At which pressure does the lattice parameter b of Ti8CN3 (P2/m) reach 3.042 Å, within 0.002 Å? Calculations with r2SCAN in VASP answer this. The available settings are 0, 3, 6, 9 and 12 GPa. No others can be used.

The first run, at 0 GPa, gives 3.055 Å. The current result is too high. Because pressure usually shortens the lattice parameters, the search turned to 6 GPa, which gave 3.030 Å. The last two runs define a straight line. It meets the target near 3.1 GPa. The nearest setting we can use is 3 GPa, which gives 3.042 Å. The value falls within the tolerance. The search took three runs in all.

The following table gives every run, in the order of calculation.

| pressure (GPa) | b (Å) |
|---|---|
| 0 | 3.055 |
| 6 | 3.030 |
| 3 | 3.042 |